Finding a wanted shear modulus among crystals with the zinc-blende structure

Which of 11 crystals with the zinc-blende structure has a shear modulus of 48 GPa, within 4 GPa? To answer this, the shear modulus is computed with WC, using SIESTA 5.4.2, for one candidate at a time. For each candidate, the mean nearest-neighbour distance has already been calculated. These values are given in the table that follows.

| candidate | mean nearest-neighbour distance (Å) |
|---|---|
| SnC | 2.20 |
| BAs | 2.08 |
| AgI | 2.79 |
| AlP | 2.38 |
| GaAs | 2.47 |
| GaP | 2.37 |
| InN | 2.18 |
| CuI | 2.58 |
| ZnTe | 2.65 |
| InP | 2.56 |
| BeO | 1.65 |

For crystals with the zinc-blende structure, earlier results show a general trend: where the mean nearest-neighbour distance is larger, the shear modulus is mostly lower. This trend guides the choice.

1. The first candidate is BAs, whose shear modulus comes out as 118 GPa.
2. Since the result is above the target, a crystal with a larger mean nearest-neighbour distance is chosen next. This is InP, whose mean nearest-neighbour distance is 2.56 Å, and its result is 32 GPa.
3. Drawing a straight line through the two most recent results points to a mean nearest-neighbour distance near 2.47 Å. Among the crystals left, GaAs, at 2.47 Å, is nearest, and its result is 42 GPa.
4. A linear estimate from the last two results suggests a mean nearest-neighbour distance of roughly 2.42 Å. The closest remaining candidate is AlP (2.38 Å), which yields 46 GPa.

This crystal meets the target of 48 GPa within the tolerance, and the search ends after four runs.